PBE calculations in VASP 6.6.1 locate the share of Al replaced by Zn that gives AlGa (Aem2) a volume per atom of 19.6 Å³, within 0.1 Å³. We can run calculations only at 0, 25, 50, 75 and 100 %.

A first calculation at 50 % returns 18.8 Å³. That lies below the target. One run cannot show which way to move, so the next run goes to 0 % and gives 20.0 Å³. A straight line through the last two runs reaches the target at about 17 %. The nearest available setting is 25 %, which gives 19.6 Å³. That result meets the tolerance, and the search ends after three runs.

The table below lists every run described above, in the order we made them.

```
share replaced (%)  volume per atom (Å³)
50                                  18.8
0                                   20.0
25                                  19.6
```